Using GPAW with PBE, I searched for the share of Ge replaced by C at which the lattice parameter c of Si3Ge (R-3) comes to 5.62 Å, within 0.01 Å. The runs are limited to the following settings: 0, 25, 50, 75 and 100 %.

Starting point 100 %, result 5.56 Å. The value from the first run is too low, and that run used the end setting of the range. So the only settings worth trying are on the opposite side. With 50 % the result is 5.71 Å. A straight line through the last two runs reaches the target at about 80 %. The nearest available setting is 75 %, which gives 5.62 Å. Close enough to the target of 5.62 Å. Done after three runs.